To identify which of 9 crystals of three elements has an elastic constant C11 of 308 GPa within 10 GPa, we compute the elastic constant C11 of individual candidates sequentially with SevenNet-0 in SevenNet. For each candidate, the volume per atom has been determined in earlier calculations. These values are collected below.

| candidate | volume per atom (Å³) |
|---|---|
| ZnCo2Si (P4/mmm) | 11.365 |
| Zn2TeS (P3m1) | 24.802 |
| Hg6TeSe5 (P3m1) | 31.865 |
| HfAlC2 (R-3m) | 11.106 |
| ThAlRh (P-62m) | 20.779 |
| W2MoC3 (P-6m2) | 10.537 |
| FeCo2Pb (Heusler) | 14.029 |
| AlCo2Mo (P4/mmm) | 12.286 |
| Cr2MoN3 (P-3m1) | 9.113 |

For crystals of three elements, prior data suggest that the volume per atom and the elastic constant C11 move in opposite directions: a larger volume per atom mostly coincides with a lower elastic constant C11. This relation is used to guide the search. The initial candidate, AlCo2Mo, returns an elastic constant C11 of 174 GPa. This result is too low, so a crystal with a smaller volume per atom is chosen next: Cr2MoN3, with a volume per atom of 9.113 Å³. It gives 339 GPa. A linear estimate places the target at a volume per atom of about 9.709 Å³. Among the candidates still available, W2MoC3 (10.537 Å³) lies nearest and returns 513 GPa. For W2MoC3, the value departed from the target against expectation, so the volume per atom alone does not determine the outcome. The search proceeds nonetheless. With the result too high, ZnCo2Si is selected for its larger volume per atom (11.365 Å³). Its calculated value is 311 GPa. This identifies the crystal sought, and no further candidates need to be examined.